# A wanted uniaxial stress for AlN (wurtzite): finding the right strain along [1-100] under uniaxial stress

For AlN (wurtzite), a uniaxial stress of -4.416 GPa is wanted, with a tolerance of 1.000 GPa. The strain along [1-100] under uniaxial stress is changed from run to run, and the uniaxial stress is calculated each time with PET-MAD-S 1.6 in UPET 0.3.1. It should be kept in mind that runs are possible at -3, -1.5, +1.5 and +3 % and at no other settings.

At +3 %, the first run gives 9.713 GPa.

So far the result is too high. It is known that more stretching needs more tensile stress. Accordingly, -1.5 % is tried next, and -4.872 GPa is obtained. The difference from the target, -4.416 GPa, is now within the tolerance, so the search can be ended.